Calculations with PBEsol+SOC in VASP are used to identify, among 8 crystals of space group R-3m, a crystal with a net spin moment per atom of 0.8 μB, within 0.1 μB. Candidates are taken one at a time. Before these calculations, the structures had been relaxed with PBEsol. Values of density of states near the Fermi level from earlier calculations are available for all candidates and are given below.

| candidate | DOS within 0.2 eV of the Fermi level (states/eV per atom) |
|---|---|
| NiAu | 1.30 |
| CoPd | 1.09 |
| CoAg | 1.15 |
| CoW | 1.12 |
| Gd2C | 0.70 |
| In2Fe4Co | 0.66 |
| Ga2Fe4Co | 0.80 |
| MnFe | 1.60 |

For crystals of space group R-3m, a higher density of states near the Fermi level has in earlier results usually been accompanied by a smaller net spin moment per atom. The next candidate was selected accordingly. For the first candidate, Gd2C, the net spin moment per atom comes out as 5.1 μB. This result is too high, so a crystal with a higher density of states near the Fermi level is taken next: MnFe, with 1.60 states/eV per atom. It gives 0.1 μB. This result is too low, so a crystal with a lower density of states near the Fermi level is taken next: NiAu, with 1.30 states/eV per atom. It gives 0.2 μB. Since the result is too low, CoAg is chosen next for its lower density of states near the Fermi level of 1.15 states/eV per atom. Its calculated value is 0.9 μB. This crystal is therefore the one sought.